For TiNiSi4 (Amm2), we search for the pressure that gives a lattice parameter b of 3.464 Å, within 0.003 Å, using PBEsol as implemented in VASP. We compute this quantity only at 0, 2.5, 5 and 7.5 GPa.

Starting at 0 GPa, we obtain a value of 3.518 Å. So far the value is too high. The known trend that pressure usually shortens the lattice parameters points toward 2.5 GPa, and the run there produces 3.499 Å.

A straight line through the last two runs reaches the target at about 7.1 GPa. The nearest available setting, 7.5 GPa, gives 3.465 Å. This run satisfies the tolerance and completes the search.